We want to find the biaxial strain in the (0001) plane at which TiAl (WC type) has a volume per atom of 15.734 Å³, allowing a tolerance of 0.040 Å³. The calculations use PBEsol in VASP. Only the settings -3, -2, -1 and 0 % were available for the runs.

The initial setting is 0 %, and it gives 16.192 Å³.

Because stretching a crystal usually gives it more volume, a result that is too high tells us which side of the range to try next. We therefore choose −2 % and obtain 15.718 Å³.

This is within the tolerance, and the search ends with two runs in total.